Which of 10 crystals that contain sulfur has a formation energy of -0.841 eV/atom, within 0.030 eV/atom? We calculate the formation energy one candidate at a time with PBE in VASP.

We start from the mean atomic mass of each candidate, already available and shown below.

```
candidate       structure  mean atomic mass (u)
Al3Ga2InTe4S4          Pm                    70
InAuSeS        I2_12_12_1                   106
K3SbS4                R3c                    46
MoSBr               F-43m                    69
Cd2Hg2SeS3            R3m                   100
Zn2HgTe2S            P3m1                   103
MgPbS2               P3m1                    74
LaFeS3                R3m                    58
LaAgSO              I-4m2                    74
Sn5Se2S3             Imm2                    85
```

Among crystals that contain sulfur, a higher mean atomic mass has mostly gone with a higher formation energy in earlier results, and the search uses this as a guide.

Starting with InAuSeS, we obtain -0.292 eV/atom. Too high. The next choice is MgPbS2, whose mean atomic mass of 74 u is lower, and its result is -0.847 eV/atom. This crystal falls within the tolerance and is therefore the match. The search took two runs.